Among 9 crystals that contain carbon, one with a minimum direct gap of 2.05 eV is sought, within 0.10 eV. The candidates are calculated one by one with PBEsol in GPAW 26.7.0. Geometries were taken from a PBE relaxation done beforehand.

The mean atomic mass is already known for each candidate. It is listed below.

| candidate | structure | mean atomic mass (u) |
|---|---|---|
| VTlC2 | R3m | 69.8 |
| SiSnCO6 | P2 | 28.3 |
| CO2 | P6_222 | 14.7 |
| MgC2 | I4/mmm | 16.1 |
| HfTiSi8C10 | Cm | 28.6 |
| SiSn2CO8 | C2 | 33.8 |
| CoCO3 | R-3c | 23.8 |
| SiSnC2 | P6_3mc | 42.7 |
| Si4SnC5 | Cm | 29.1 |

Among crystals that contain carbon, a higher mean atomic mass usually goes with a smaller minimum direct gap. The search uses this to pick the next candidate.

First, VTlC2 is calculated. It gives 0.64 eV. This is too low. So a crystal with a lower mean atomic mass is next: SiSn2CO8, with 33.8 u. It gives 2.45 eV. A linear estimate from the last two results points to a mean atomic mass near 41.8 u. The closest remaining candidate is SiSnC2 (42.7 u). Its result is 2.06 eV. The result is within the tolerance of the target. This crystal is the answer, found after three runs.